Among 9 crystals that contain cobalt, we look for one whose maximum atomic spin moment is 1.870 μB, to within 0.100 μB. Each candidate is calculated in turn with rVV10, using VASP 6.6.1. All crystal structures were first relaxed with a different method, namely PBE, and then used in these calculations. Earlier calculations give the density of states near the Fermi level of every candidate. These values are collected in the following table.

```
candidate            DOS within 0.2 eV of the Fermi level (states/eV per atom)
Mn3Co3Pt2 (P4mm)                                                           1.2
FeCoNiPt (Pmmm)                                                            0.7
CoNiSn2 (Pmm2)                                                             0.6
Sr2CoWS6 (Fm-3m)                                                           0.4
CoPt (P4/mmm)                                                              1.1
Hf3Co3Si2Ge (P-62m)                                                        0.6
Fe4Co3Ni (I4/mmm)                                                          1.1
Co3Ni2Pd2 (R3m)                                                            1.3
Sr2Co2O5 (P4/mmm)                                                          0.6
```

Within crystals that contain cobalt, earlier results show a higher density of states near the Fermi level mostly paired with a larger maximum atomic spin moment, and this is what guides the choice here.

We begin with CoNiSn2 and obtain 0.478 μB. The result lies below the target. We therefore turn to a crystal with a higher density of states near the Fermi level, namely CoPt (1.1 states/eV per atom), and obtain 1.850 μB. With this, the crystal that matches the target of 1.870 μB has been found.